Target: a mean nearest-neighbour distance of 2.706 Å for BaCaMg4P4 (P2/m), give or take 0.001 Å. The setting to find is the biaxial strain in the (100) plane. Calculations are done with MACE-MPA-0 in MACE 0.3.16. The available settings are 0, +1, +2 and +3 %. There are no runs at any other setting.

First run, at +1 %: 2.697 Å. Current value: too low. The physics says that stretching a crystal usually moves its atoms apart, so the next setting is +2 %, and it yields 2.706 Å. Inside the tolerance. The search finishes after two runs.